# A screen of crystals of three elements by effective hole mass

The goal was to find, among 10 crystals of three elements, a crystal with an effective hole mass of 0.255 mₑ, give or take 0.030 mₑ. Candidates were calculated one by one with MS2 in GPAW 26.7.0. Earlier calculations had already given the band gap of each candidate, as listed below.

```
candidate	band gap (eV)
InBO3 (R-3c)	3.230
TiRhAs (half-Heusler)	1.087
InBP2 (P-4m2)	0.581
RbAuSe (Cmcm)	2.061
GeSnSe4 (I-4)	1.913
B2SbP (P-4m2)	0.891
LiMgAs (half-Heusler)	1.649
ScInN2 (P-4m2)	1.307
ScAgO2 (R-3m)	2.216
GaBN2 (R3m)	2.933
```

Earlier results for crystals of three elements showed that those with a larger band gap mostly had a larger effective hole mass, and this guided the choice.

GeSnSe4 was calculated first. Its effective hole mass came to 0.522 mₑ. Too high, and the search moved to a smaller band gap, choosing ScInN2 (1.307 eV), which gave 1.125 mₑ. The value for ScInN2 ended up further from the target, so the band gap evidently did not settle everything. The search proceeded. Since the value was above the target, InBP2 was tried next, with a smaller band gap of 0.581 eV. The result was 0.256 mₑ. This crystal met the target, and the search ended there.